Effect of biaxial strain in the (111) plane on the in-plane stress of AlNi (CsCl type)

Goal: find the biaxial strain in the (111) plane at which AlNi (CsCl type) has an in-plane stress of -3.105 GPa, within 0.700 GPa. We use LDA calculations in GPAW. The data set covers -1.6, -0.8, +0.8 and +1.6 % and no other settings.

At +0.8 %, the first run gives 3.169 GPa. The last value was too high. It is known that more stretching needs more tensile stress. The next run therefore uses -1.6 %, and the result is -6.902 GPa.

A linear estimate places the target at about -0.70 %. So the next run is at -0.8 %, which gives -3.344 GPa. That is within the tolerance. In total the search took three runs.

The following table gives every run in order.

```
strain (%),in-plane stress (GPa)
0.8,3.169
-1.6,-6.902
-0.8,-3.344
```